# Pressure as a means of setting the density of Ba2SnPbO6 (P4/mmm)

The aim is to find the pressure at which Ba2SnPbO6 (P4/mmm) has a density of 7.658 g/cm³, to within 0.030 g/cm³. Calculations were carried out with SevenNet-0 in SevenNet 0.13.0. Runs can be carried out at 0, 4, 8 and 12 GPa and at no other settings.

Starting at 0 GPa, the calculation returns 7.409 g/cm³. So far the value is too low. It is known that pressure raises the density. The search therefore continues with 4 GPa, and the result is 7.660 g/cm³.

The result is within the tolerance, so no further runs are needed. The search required two runs in total. An interpolation between the runs places the exact target of 7.658 g/cm³ near 3.97 GPa.